**Screening films with (10-10) faces for ionisation energy**

Which of 8 films with (10-10) faces has an ionisation energy of 8.234 eV, to within 0.090 eV? The ionisation energy is obtained candidate by candidate from HSE06 calculations in VASP.

Earlier calculations give the band gap of each candidate, as listed in the following table.

<table>
<tr><th>candidate</th><th>crystal structure</th><th>film</th><th>band gap (eV)</th></tr>
<tr><td>GaSiO3(10-10)</td><td>P-31m</td><td>8.1 Å</td><td>4.570</td></tr>
<tr><td>MgZn3Cd2S6(10-10)</td><td>P31m</td><td>11.7 Å</td><td>3.364</td></tr>
<tr><td>ScGaN2(10-10)</td><td>R-3m</td><td>3.6 Å</td><td>1.716</td></tr>
<tr><td>CsIBr2(10-10)</td><td>R-3m</td><td>14.8 Å</td><td>2.983</td></tr>
<tr><td>SiSn(10-10)</td><td>P-3m1</td><td>14.7 Å, H-capped</td><td>1.219</td></tr>
<tr><td>Mg3N2(10-10)</td><td>P6_3/mmc</td><td>12.0 Å</td><td>1.253</td></tr>
<tr><td>AlCuO2(10-10)</td><td>P6_3/mmc</td><td>12.3 Å</td><td>2.893</td></tr>
<tr><td>In2S3(10-10)</td><td>R-3c</td><td>7.6 Å</td><td>2.554</td></tr>
</table>

The choice of candidates rests on a trend seen in earlier results for films with (10-10) faces, where a larger band gap mostly comes with a higher ionisation energy.

1. The first candidate is ScGaN2(10-10), with an ionisation energy of 4.703 eV.
2. This is too low, so a crystal with a larger band gap is taken next: GaSiO3(10-10), whose band gap is 4.570 eV. It gives 8.198 eV.

The result matches the target of 8.234 eV within the tolerance, so this is the crystal that was looked for.